Using MACE-MPA-0 in MACE, we go through 10 crystals of space group P3m1 one at a time, looking for a mean nearest-neighbour distance of 2.95 Å within 0.03 Å. For each candidate we already know the mean atomic mass, shown in the table below.

```
candidate	mean atomic mass (u)
InAu	155.9
ZrTiVN3	38.7
YGaInN3	52.6
ZrSi2GeO8	29.0
Ca3SiSe	45.5
TiNbWC3	60.1
TiMoN2	43.0
TaCrWC	107.2
InAg	111.3
Ta2Mo4CN5	69.0
```

We can use a trend from earlier results. For crystals of space group P3m1, the mean nearest-neighbour distance is mostly larger where the mean atomic mass is higher.

Our first calculation, for YGaInN3, gives 2.28 Å. That is too low, so next we take a crystal with a higher mean atomic mass: InAg, whose mean atomic mass is 111.3 u. It gives 2.94 Å. That is within the tolerance, so the search is over.